Choice of the thickness of a hydrogen-capped film with (10-11) faces for a prescribed electron affinity of C (R-3)

We determine the thickness of a hydrogen-capped film with (10-11) faces at which the electron affinity of C (R-3) reaches 0.395 eV within 0.005 eV, using PBE calculations in SIESTA 5.4.2. Structural relaxation was performed with PBEsol before the property calculations. Calculations are available only at the following settings: 4, 7.1, 10.3 and 13.4 Å.

The first setting, 13.4 Å, yields 0.378 eV. With the first result, obtained at the end of the range, lying below the target, the remaining candidates all lie on one side. 7.1 Å follows and yields 0.425 eV.

The results at 7.1 Å and 13.4 Å bracket the target. A run at 10.3 Å, between them, yields 0.397 eV. With this result inside the tolerance, the search concludes after three runs.